Using VASP 6.6.1 with HSEsol, the workflow calculates the minimum direct gap of 10 crystals that contain magnesium one by one until it finds a value of 5.62 eV, within 0.20 eV. Before these calculations, the crystal structures had been relaxed with a different method, LDA.

Each candidate's mean atomic mass is already known and serves as a guide. The values are listed below.

```
candidate   structure  mean atomic mass (u)
Mg3SeS2          P3m1                  36.0
MgTiO3           P4mm                  24.0
Mg6TeSe5           R3                  55.7
Mg2CdO3         P-3m1                  34.8
Mg6Te2SeS3       P3m1                  48.0
MgSnSeS           R3m                  63.5
MgHgSe2         P-4m2                  95.7
Mg2CdHg2S5      I-4m2                  72.2
Li6MgCl8        Fm-3m                  23.3
MgH2           rutile                   8.8
```

Among crystals that contain magnesium, earlier results show that those with a higher mean atomic mass mostly have a smaller minimum direct gap. This guides the choice of the next candidate.

The first candidate is Mg2CdHg2S5, whose minimum direct gap comes out as 1.92 eV. With the last result too low, MgTiO3 is chosen next for its lower mean atomic mass of 24.0 u. Its calculation gives 4.92 eV. A linear estimate based on the last two results points to a mean atomic mass of about 12.8 u, so MgH2, whose mean atomic mass of 8.8 u is nearest among those left, is calculated next. It gives 5.74 eV. With this value the crystal meets the requirement, and no further candidates need to be calculated.